# Selection from crystals of two elements by density

The question was which of 11 crystals of two elements has a density of 4.06 g/cm³, within 0.20 g/cm³. The density was calculated with vdW-DF3-opt2 in Quantum ESPRESSO, for one candidate at a time.

For each candidate, the mean atomic mass, which was known beforehand, is given in the following table.

```
candidate,structure,mean atomic mass (u)
MoS2,P6_3/mmc,53.4
RuO2,rutile,44.4
ZnS,wurtzite,48.7
V3Cr,Fm-3m,51.2
Si3N4,P6_3/m,20.0
CO,P2_13,14.0
Si7Ge,R-3m,33.7
Nb3C2,P-3m1,60.5
CdO,rock salt,64.2
NbO2,fluorite,41.6
AgSn4,Ccce,116.5
```

The candidates were chosen with the help of earlier results for crystals of two elements, in which a higher mean atomic mass mostly goes together with a higher density.

The first calculation was done for CO and gave a density of 1.15 g/cm³. Too low a result was obtained, and the next candidate, ZnS, was picked for its higher mean atomic mass of 48.7 u. Its result is 4.13 g/cm³. This crystal is therefore the one that was looked for, and the search was ended there.